At what pressure is the mean nearest-neighbour distance of Cd4SiSnO8 (P2/m) equal to 2.0503 Å, within 0.0010 Å? We answer with MACE-MPA-0 runs in MACE. The available settings are limited to 0, 1.5, 3, 4.5 and 6 GPa.

Start at 1.5 GPa: the result is 2.0532 Å.

So far the result is too high, and pressure usually brings the atoms closer together. This points to 3 GPa, which gives 2.0476 Å. Result: no setting found. The neighbours 1.5 GPa and 3 GPa bracket 2.0503 Å, both outside the tolerance, and 3 GPa comes closer, at 2.0476 Å. Interpolating linearly, 2.0503 Å would be reached at about 2.3 GPa.